We look for the biaxial strain in the (0001) plane at which VSnS4 (P3m1) has a mean nearest-neighbour distance of 2.459 Å, within 0.001 Å, using MACE-MPA-0+D3(BJ) in MACE. Runs are possible only at the following settings: -2.25, -1.5, -0.75 and 0 %.

The first run, at 0 %, gives 2.470 Å.

The current result is too high. We know that stretching a crystal usually moves its atoms apart, so we move to −1.5 %, and the value there is 2.459 Å.

This meets the target of 2.459 Å within the tolerance, so no further runs are needed. In total the search took two runs.